We seek the strain along [0001] under uniaxial stress at which ZnCdSeS (P3m1) has a mean nearest-neighbour distance of 2.4276 Å, within 0.0007 Å. The answer comes from PET-MAD-S 1.6 calculations in UPET. The calculations can be done at -3.6, -2.4, -1.2 and 0 % only.

The first run, at −1.2 %, gives 2.4368 Å.

A value that is too high calls for a change of setting. Since stretching a crystal usually moves its atoms apart, the change went toward −3.6 %. This gave 2.4275 Å.

This is within the tolerance, and the search ends.